Among 11 crystals of space group P3m1 that contain arsenic, which one has an effective electron mass of 0.040 mₑ, within 0.010 mₑ? To answer this, we calculate the effective electron mass with LDA in SIESTA, one candidate after another.

The band gap of each candidate is known from earlier calculations. The values are listed below.

| candidate | band gap (eV) |
|---|---|
| LiAsO2 | 1.6 |
| Al2GaSb2As | 0.5 |
| Al4AsP3 | 1.6 |
| Al6SbAs5 | 0.6 |
| NaLi5As2 | 0.8 |
| AlGaInAs3 | 0.3 |
| AlGa2Sb2As | 0.3 |
| Ga2BSbAs2 | 0.9 |
| Al6Sb3As2P | 0.4 |
| CaMg2BiAs | 0.6 |
| Al3In3As5P | 0.7 |

The choice is guided by a trend. For crystals of space group P3m1 that contain arsenic, those with a larger band gap mostly show a larger effective electron mass. A first calculation, for Al6Sb3As2P, gives an effective electron mass of 0.363 mₑ. The value is too high. A smaller band gap is called for, so AlGaInAs3 comes next (0.3 eV). The result is 0.034 mₑ. The result matches the target of 0.040 mₑ. This crystal is the one sought.